### Target minimum direct gap of AlIn4As4P (Cm): determination of the biaxial strain in the (001) plane

Calculations with HSE06 in VASP 6.6.1 determine the biaxial strain in the (001) plane at which the minimum direct gap of AlIn4As4P (Cm) comes to 0.99 eV, within 0.01 eV. All calculations use structures relaxed earlier with r2SCAN. Settings other than -1, 0, +1 and +2 % are not available.

The first run, at +2 %, gives 0.80 eV. Since the first run, at an extreme setting, came out too low, only the settings on one side remain. Setting 0 % follows and gives 0.96 eV. The last step fell short in the right direction, so -1 %, further on, comes next: 0.99 eV. This meets the target within the tolerance, and no further runs are needed.